Which of 14 sheets that contain sulfur has an ionisation energy of 5.97 eV, within 0.08 eV? The ionisation energy is calculated with r2SCAN+D3(BJ) in VASP, one candidate at a time. The geometries used here had been relaxed with PBE+D3(BJ).

From earlier calculations, the candidates have the following values of band gap:

| candidate | form | band gap (eV) |
|---|---|---|
| Sb2Te2S | 2 layers | 0.5 |
| Sn3Se2S4 | 2 layers | 1.2 |
| Bi4Se3S3 | single layer | 1.3 |
| InS | 2 layers | 1.8 |
| GeS2 | 4 layers | 1.6 |
| SnS2 | single layer | 1.9 |
| Sb4Te4SeS | single layer | 0.9 |
| GaInS2 | 4 layers | 1.7 |
| In2S3 | 3 layers | 1.0 |
| Bi2S3 | 2 layers | 1.6 |
| Bi2S2O | single layer | 1.2 |
| GaS | single layer | 2.9 |
| Sb4Se3S3 | 2 layers | 1.1 |
| SnSeS | single layer | 1.2 |

For sheets that contain sulfur, earlier results link a larger band gap to a higher ionisation energy in most cases. The choice of the next candidate follows this trend.

Starting with InS, the result is 6.35 eV. The value is too high. With a smaller band gap of 1.6 eV, GeS2 is next and gives 5.91 eV. The result lies within the tolerance, so this crystal is the one sought. The search took two runs.